Mg2SeS (I-42d): finding the share of Mg replaced by Zn that gives the wanted lattice parameter c

This report tracks a search: we vary the share of Mg replaced by Zn for Mg2SeS (I-42d) until its lattice parameter c reaches 11.18 Å within 0.03 Å, calculating with r2SCAN in the unnamed plane-wave code. We restrict the search to 0, 25, 50, 75 and 100 %, since the setup allows runs at these settings only.

We begin with a run at 50 %, which gives 11.27 Å. Too high so far. To learn which way to go, we add a run at 25 %, which gives 11.44 Å.

We moved the wrong way. A run on the other side, at 75 %, gives 11.17 Å. The value is close enough to 11.18 Å, so no further runs follow.